I want to find which of 11 films with (11-20) faces has an electron affinity of 3.55 eV, within 0.10 eV. I calculate the electron affinity one candidate at a time with PBE in SIESTA. Before these calculations I relaxed the structures with LDA.

For reference, here is the band gap of every candidate from earlier calculations.

| candidate | crystal structure | film | band gap (eV) |
|---|---|---|---|
| Si2Ge5C(11-20) | P3m1 | 7.5 Å | 0.2 |
| Ge3C(11-20) | R3m | 3.6 Å | 0.5 |
| BaCuP(11-20) | P6_3/mmc | 8.2 Å | 0.3 |
| AlInSbAs(11-20) | P3m1 | 8.5 Å | 1.1 |
| Y3C2Br(11-20) | P-3m1 | 7.2 Å | 0.6 |
| Ga3As2N(11-20) | P3m1 | 3.7 Å | 2.2 |
| ZnCdSe2(11-20) | P3m1 | 6.1 Å | 2.3 |
| MgSnN2(11-20) | R3m | 8.4 Å | 0.2 |
| Li3Sb(11-20) | P6_3/mmc | 4.6 Å | 0.9 |
| LaYO3(11-20) | P-3m1 | 5.6 Å | 2.8 |
| Al3BAs4(11-20) | R3m | 3.8 Å | 1.6 |

Among films with (11-20) faces, a larger band gap has mostly gone with a smaller electron affinity in earlier results, so I let that guide which candidate to try. For AlInSbAs(11-20), the first candidate, I get 3.70 eV. That is too high, so I take a crystal with a larger band gap: Al3BAs4(11-20), with 1.6 eV. It gives 3.66 eV. To bring the value down I go to a larger band gap: ZnCdSe2(11-20) at 2.3 eV gives 3.55 eV. I stopped here, since this crystal fits the target of 3.55 eV.